Calculations with HSE06 in VASP are run on one candidate at a time to find which of 10 crystals of four elements has a band gap of 0.52 eV, within 0.10 eV.

Values of the volume per atom for all candidates, taken from earlier calculations, appear in the following table.

| candidate | structure | volume per atom (Å³) |
|---|---|---|
| AlBPN | P3m1 | 11.4 |
| ZnCdSn2Sb4 | I-4 | 33.1 |
| Ba2ZrTiO6 | P4/mmm | 13.7 |
| Al3GaIn6P10 | C2 | 23.4 |
| Ga2CdSnAs4 | I-42m | 25.5 |
| Li2AlGaSe4 | I-4 | 23.3 |
| MgGe2SeS2 | I4/mmm | 19.9 |
| Mg2Al3GaO8 | R-3m | 9.7 |
| Al3CuAs2S2 | P-4m2 | 20.7 |
| Ga2BAs2P | Imm2 | 18.5 |

The choice of candidates followed a trend seen in earlier results for crystals of four elements, where a larger volume per atom mostly comes with a smaller band gap.

The first candidate is MgGe2SeS2, which gives 0.87 eV. To bring the value down, the search turns to Al3CuAs2S2, which has a larger volume per atom of 20.7 Å³. Its result is 2.32 eV. With Al3CuAs2S2, the result moved the wrong way despite the rule of thumb, so other factors besides the volume per atom play a part. The search is continued. Being above the target, this calls for a larger volume per atom. The next candidate is therefore Ga2CdSnAs4, whose volume per atom of 25.5 Å³ leads to 0.57 eV. That result matches the target of 0.52 eV, so this crystal is the one that was sought.